The question was at which biaxial strain in the (0001) plane the maximum atomic spin moment of MnFe2Ni9 (P-3m1) would reach 3.221 μB, within 0.010 μB, and we answered it with PBE calculations in FLEUR MaX-R8.1. The structures we used had already been relaxed with PBEsol, a different method from the one used here. Only the settings -3, -1.5, 0, +1.5 and +3 % are admissible for the calculations.

At -1.5 %, the starting point, the calculation gave 3.065 μB.

That was too low, and from one run we could not tell which way to move, so we ran a second one at +1.5 %. It gave 3.170 μB.

From the last two runs, a linear estimate gave about +3.0 %. We could not run exactly there, so we took +3 % and got 3.224 μB.

So we had hit the target within the tolerance and stopped.